# Tuning the Fermi velocity of Sn (I4_1/amd) by strain along [001] under uniaxial stress

This search looks for the strain along [001] under uniaxial stress at which the Fermi velocity of Sn (I4_1/amd) hits 12.75 ×10⁵ m/s to within 0.03 ×10⁵ m/s, using PBEsol+D3 as implemented in GPAW 26.7.0. Before these calculations, all structures had been relaxed with r2SCAN. The setup allows runs at -1.2, 0, +1.2 and +2.4 % and at nothing in between.

The first run, at +1.2 %, gives 12.36 ×10⁵ m/s. That is too low, and a single run does not tell us which way to go, so we make a second run at 0 %. It gives 12.56 ×10⁵ m/s. The linear estimate from the two latest results is about -1.1 %. At -1.2 %, the nearest available setting, the result is 12.74 ×10⁵ m/s. That is close enough to 12.75 ×10⁵ m/s to count, so the search ends after three runs.